### Finding the strain along [100] under uniaxial stress that gives Fe3NiPdPt (Amm2) the wanted density

This search concerns Fe3NiPdPt (Amm2). We want the strain along [100] under uniaxial stress at which its density is 11.21 g/cm³, within 0.01 g/cm³. All runs use SevenNet-0 in SevenNet. The available settings are -1.6, -0.8, 0, +0.8 and +1.6 %. No other values can be used.

We start at +1.6 %. The result is 11.05 g/cm³. So far the result is too low. We use a known fact here: stretching a crystal usually lowers its density. This points to 0 %, which gives 11.15 g/cm³. From the last two runs, a straight line points to about -0.96 %. We use -0.8 %, the nearest available setting. The result is 11.21 g/cm³. The result is within the tolerance. The search is done.